At which biaxial strain in the (001) plane does the strain normal to the plane of Zr3HfC4 (P4/mmm) come to -0.414 %? The answer is found by calculations with PBEsol in VASP 6.6.1. A deviation of up to 0.040 % is accepted. The available settings are limited to -1, -0.5, +0.5 and +1 %.

Run one uses -1 %. It yields 0.426 %. The current value is too high. It is known that a crystal that is stretched in a plane usually gets thinner across it. The search therefore moves to +0.5 %, which gives -0.211 %.

Fitting a straight line to the last two runs gives an estimate of +0.98 %. The run is made at +1 %, the nearest available setting. The result is -0.420 %. The target of -0.414 % is reached within the tolerance. The search stops after three runs.